This section describes a search over 14 crystals that contain indium. The target is an effective hole mass of 1.551 mₑ, with a tolerance of 0.060 mₑ, and each effective hole mass is computed with LDA in Quantum ESPRESSO 7.5, one candidate at a time.

The table below gives the minimum direct gap for each candidate, taken from earlier calculations.

```
candidate          minimum direct gap (eV)
Ga3InP4 (P-4m2)                      1.327
AlGaInN3 (P2_1)                      1.827
Al2Ga2InP5 (Imm2)                    1.367
InBN2 (P3m1)                         0.901
NaInSe2 (R-3m)                       1.179
Al2In3AsP4 (R3m)                     0.756
NaInO2 (R-3m)                        2.249
Al3InSb4 (R3m)                       0.830
Y2AlGa2InN6 (P1)                     2.409
Al3In3As5P (P3m1)                    0.468
ScInN2 (P-4m2)                       2.063
ScGaInN3 (C2/m)                      1.890
In2CdS4 (I-4)                        1.308
LaInO3 (P3m1)                        1.737
```

Earlier results for crystals that contain indium show that those with a larger minimum direct gap mostly also have a larger effective hole mass. We used this to guide the choice of candidates.

Our first candidate, AlGaInN3, gives an effective hole mass of 0.488 mₑ.

Too low, so we move to a larger minimum direct gap. The candidate Y2AlGa2InN6 has 2.409 eV and gives 1.534 mₑ.

Since this crystal meets the target, we stop here.